# Biaxial strain in the (010) plane needed for a given volume per atom in ZrTi3O8 (C222)

At what biaxial strain in the (010) plane does the volume per atom of ZrTi3O8 (C222) come to 12.59 Å³, within a tolerance of 0.01 Å³? Calculations with PBE in the unnamed plane-wave code are used to find out. For this question the available runs cover 0, +0.8, +1.6 and +2.4 % only.

A first calculation at 0 % returns 12.39 Å³. So far the result is too low. It is known that stretching a crystal usually gives it more volume, so +1.6 % is the natural next step, and it gives 12.51 Å³. A linear estimate from the last two results puts the target near +2.67 %, so the next run is at +2.4 %, the closest setting available, and gives 12.58 Å³. This meets the target of 12.59 Å³ within the tolerance, and the search is complete.